This entry records the search for the biaxial strain in the (001) plane at which the strain normal to the plane of AlGaIn2O6 (Cm) reaches -1.84 %, within 0.20 %. Each run is a SevenNet-l3i5+D3(BJ) calculation performed in SevenNet. Calculations are available only at the following settings: -2, -1, +1 and +2 %.

Starting at -2 %, the value obtained is 1.86 %. So far the result is too high. It is known that a crystal that is stretched in a plane usually gets thinner across it. The search therefore moves to -1 %, which yields 0.93 %. The straight line defined by the last two runs meets the target at approximately +2.0 %. The next run is therefore made at +2 %, the nearest available setting, giving -1.74 %. This is close enough to the target of -1.84 % to satisfy the tolerance. The search therefore ends, having required three runs.